**Finding the strain along [0001] under uniaxial stress at which ScInN2 (R-3m) reaches a given static permittivity**

At which strain along [0001] under uniaxial stress would the static permittivity of ScInN2 (R-3m) come to 47.6, within 0.2? This was determined by PBE calculations in VASP. Runs were possible only at the following settings: -0.75, 0, +0.75 and +1.5 %.

Starting at 0 %, the calculated value was 48.8. The result was too high. With only one point, the direction was unknown, so -0.75 % was tried next, and it gave 47.6. With the result within the tolerance around the target of 47.6, the search was complete after two runs.